Task: among 13 crystals of space group P4/nmm, find one with a mean nearest-neighbour distance of 2.828 Å ± 0.020 Å. Candidates are calculated one by one with r2SCAN+rVV10 in VASP 6.6.1.

Known mean atomic masses of the candidates:

```
candidate,mean atomic mass (u)
HfSiSe,95
ScHfSb,115
BiBrO,102
HfTiGe,100
InAs,95
InSb,118
InBi,162
TiVGe,57
SrO,52
PbIF,118
CuBr,72
SnPbF4,67
HfGeSe,110
```

Earlier results for crystals of space group P4/nmm show that those with a higher mean atomic mass mostly have a larger mean nearest-neighbour distance. This trend, which holds for crystals of space group P4/nmm, was used to guide the choice. The first candidate is HfGeSe. Its mean nearest-neighbour distance comes out as 2.728 Å. The value falls short of the target. A higher mean atomic mass is chosen, that of PbIF (118 u), giving 2.819 Å. This crystal is the one sought, and the search ends here.